This search looked for the pressure that brought the density of ZnCu2GeSe4 (I-42m) to 5.64 g/cm³, with a tolerance of 0.02 g/cm³, using PBE in GPAW. Calculations could be carried out only at 0, 2, 4 and 6 GPa.

At 0 GPa, the first run gave 5.32 g/cm³.

At this point the result was too low. It is known that pressure raises the density. The search therefore moved to 4 GPa, which gave 5.64 g/cm³. This value was accepted as within the tolerance, which ended the search.